Finding the share of Se replaced by S that gives HfSnTe2Se2 (single layer) the wanted film height

I want to find the share of Se replaced by S at which the film height of HfSnTe2Se2 (single layer) reaches 3.783 Å, within 0.004 Å, using PBEsol calculations in SIESTA. I can only run the calculations at 0, 25, 50, 75 and 100 %.

The first run, at 0 %, gives 3.693 Å. My starting point was already at the end of the range, and the result there was too low. That leaves only one direction to go, so the next run was 50 %, which gave 3.739 Å. Drawing a straight line through the last two points puts the target near 98 %. At 100 %, the nearest available, the result is 3.781 Å. Good enough: the result is within tolerance, and I made three runs in total.